Among 14 crystals that contain tellurium, a crystal with a volume per atom of 25.09 Å³, within 1.00 Å³, is sought. Candidates are calculated one after the other with LAK in VASP. The following table gives the mean atomic mass, already known, for each candidate.

| candidate | structure | mean atomic mass (u) |
|---|---|---|
| Sr2MgTeO6 | Fm-3m | 42.3 |
| LaTe | rock salt | 133.3 |
| Ba2WTeO8 | I-4 | 59.5 |
| MgGe2TeO6 | Fm-3m | 39.3 |
| CdHgTeSe | Pmm2 | 129.9 |
| Mg2Cd2TeSe3 | Cm | 79.7 |
| Mg3Te2Se | Immm | 67.8 |
| NaSc2AgTe2Se2 | P4/mmm | 79.2 |
| CdHg2Te3 | P3m1 | 149.4 |
| CdHg4Te5 | I-4m2 | 155.3 |
| MgPb2TeO6 | Fm-3m | 66.2 |
| GaAuTe2 | I-42d | 130.5 |
| Zn2TeSe | R3m | 84.3 |
| Mg3Te2Se | Imm2 | 67.8 |

In choosing candidates, use is made of earlier results for crystals that contain tellurium, in which a larger volume per atom was mostly found where the mean atomic mass was higher.

A first calculation was made for GaAuTe2, giving 31.87 Å³.

The last result lies above the target, which points to a crystal with a lower mean atomic mass. Zn2TeSe, at 84.3 u, produces 26.97 Å³.

A straight line through the last two results puts the target at a mean atomic mass of about 66.6 u. Of the remaining candidates, MgPb2TeO6 comes nearest (66.2 u), and it gave 13.04 Å³.

Drawing a straight line through the last two results gives a mean atomic mass of about 81.9 u for the target. Among those left, Mg2Cd2TeSe3 (79.7 u) is nearest, and it yielded 30.16 Å³.

According to a straight line through the last two results, a mean atomic mass of about 75.7 u is needed. The nearest remaining candidate, NaSc2AgTe2Se2 (79.2 u), gave 25.09 Å³.

The target of 25.09 Å³ is met by this crystal, so the search is ended here.